### Finding the thickness of a film with (110) faces that gives Li4HN (I4_1/a) a set minimum direct gap

The task is to set the thickness of a film with (110) faces so that the minimum direct gap of Li4HN (I4_1/a) is 2.649 eV, give or take 0.030 eV. We use HSE06@PBE calculations in GPAW 26.7.0. The relaxation of the structures was done beforehand, with r2SCAN. The runs are limited to 3.4, 5.1, 6.8 and 8.5 Å.

The first result, at 3.4 Å, is 2.275 eV. The search started at one end of the range, and the result was too low. That leaves only the settings on one side. I chose 6.8 Å for the next run. The result was 2.873 eV. Since the target is between the values at 3.4 Å and 6.8 Å, we run at 5.1 Å. This gives 2.668 eV. That is close enough to the target of 2.649 eV. The search stops here.